Which of these 11 crystals of space group P3_121 has a volume per atom of 17.13 Å³, to within 0.60 Å³? To find out, we calculate the volume per atom for one candidate at a time, using LDA in VASP.

Before we start, it helps to look at the known mean atomic mass of each candidate, listed below.

| candidate | mean atomic mass (u) |
|---|---|
| Se | 79.0 |
| BPO4 | 17.6 |
| GaAsO4 | 34.8 |
| Te | 127.6 |
| HfO2 | 70.2 |
| TaGaO4 | 52.4 |
| TiO2 | 26.6 |
| SnO2 | 50.2 |
| SiO2 | 20.0 |
| GaNO4 | 24.6 |
| GaPO4 | 27.4 |

Let us use what is already known about crystals of space group P3_121. For these crystals, earlier results show that a higher mean atomic mass mostly comes with a larger volume per atom, and this helps us decide which candidate to try. Our first choice is GaAsO4, and the calculation gives 13.05 Å³. Too low, so next comes TaGaO4 with a higher mean atomic mass of 52.4 u, giving 16.90 Å³. This matches the target of 17.13 Å³, so this crystal is the one we were looking for. The search took two runs.